# Which of the crystals that contain zinc has the wanted effective electron mass

Calculations in VASP 6.6.1 with AM05 give the effective electron mass of one candidate at a time. The search covers 13 crystals that contain zinc. The target is 0.119 mₑ, within 0.010 mₑ. Before these calculations, the crystal structures had been relaxed with another method, PBEsol. Each candidate has a known band gap. These values come from earlier calculations and are listed below.

\begin{tabular}{lrr}
\hline
candidate & structure & band gap (eV) \\
\hline
Mg3Zn2O5 & R-3m & 2.42 \\
Mg2ZnGeO4 & P4mm & 0.70 \\
Zn4TeS3 & Cm & 0.96 \\
ScZnAlO4 & R3m & 2.58 \\
HfZnCdSnO6 & R3 & 2.27 \\
Zn2Cd2TeSe2S & P3 & 0.95 \\
ScZnInO4 & R3m & 1.90 \\
Zn3Te2Se & C222 & 1.13 \\
Zn5Te3S2 & R3m & 0.38 \\
MgZnSi2N4 & Pc & 3.58 \\
MgZnCd4Te4Se2 & P3m1 & 0.56 \\
ScZnGaO4 & R3m & 1.82 \\
Zn3Te2Se & C222\_1 & 1.24 \\
\hline
\end{tabular}

The choice is guided by earlier results. In crystals that contain zinc, a larger band gap mostly comes with a larger effective electron mass. Candidate one is ScZnGaO4. Its calculated effective electron mass is 0.264 mₑ. The value is above the target. Next is Mg2ZnGeO4, with a smaller band gap of 0.70 eV. It gives 0.417 mₑ. The result for Mg2ZnGeO4 moved away from the target. The rule of thumb failed here. Band gap is not all that counts. The search goes on. To bring the value down toward the target, we move to a smaller band gap with Zn5Te3S2, whose band gap is 0.38 eV. Its result is 0.120 mₑ. That is close enough to 0.119 mₑ. The search ends after three runs.